Finding the pressure that gives CuO (rock salt) a wanted change in volume per atom

For CuO (rock salt), we look for the pressure that brings the change in volume per atom to -2.92 %, within 0.40 %. Each setting is calculated with PBE, using VASP. Only the following settings can be run: 4, 8, 12 and 16 GPa.

We start at 16 GPa and obtain -7.24 %. Next run: 8 GPa, which gives -3.99 %. It was chosen because the first run used a setting at one end of the range and gave too low a value, so all remaining candidates lie on one side. The linear estimate from the last two runs is about 5.4 GPa. The nearest setting that can be used is 4 GPa. It gives -2.11 %. Since 4 GPa and 8 GPa are adjacent settings and the target -2.92 % lies between their results, the search cannot go further. Neither result is within the tolerance. The closer is 4 GPa, giving -2.11 %. A linear estimate between the two places the target at roughly 5.7 GPa.